# Adjustment of the band gap of GaPb2SbO6 (P4/mmm) through the strain along [110] under uniaxial stress

The aim is to identify the strain along [110] under uniaxial stress for which the band gap of GaPb2SbO6 (P4/mmm) equals 0.502 eV to within 0.007 eV. This is addressed by calculations with Quantum ESPRESSO at the PBEsol level. The settings accessible to the calculations are restricted to 0, +0.75, +1.5 and +2.25 %.

A first run at 0 % gives 0.641 eV.

Since the value at the extreme setting used first was too high, the search was continued on the only remaining side, with +1.5 %. A value of 0.570 eV was obtained.

The change moved the result towards the target without reaching it, so the setting is advanced further to +2.25 %. This gives 0.502 eV.

This result meets the target within the tolerance. The search was accordingly concluded, three runs having been made in all.